**The shear strain between [001] and [110] at which LiAu (CsCl type) reaches a target mean nearest-neighbour distance**

We determine the shear strain between [001] and [110] at which LiAu (CsCl type) has a mean nearest-neighbour distance of 2.6019 Å. The tolerance is 0.0030 Å. Calculations use PBEsol as implemented in ABINIT 10.8.3. Calculations are available only at 0, +1.5, +3 and +4.5 %.

The first run, at 0 %, gives 2.6580 Å. Starting from the end of the range gives a value that exceeds the target. All remaining settings lie on one side. The next choice is +1.5 %, giving 2.6392 Å.

The last two runs define a straight line. This line meets the target at about +4.5 %. We use +4.5 %, the nearest available setting, and obtain 2.6016 Å. This is within the tolerance, so no further run is needed.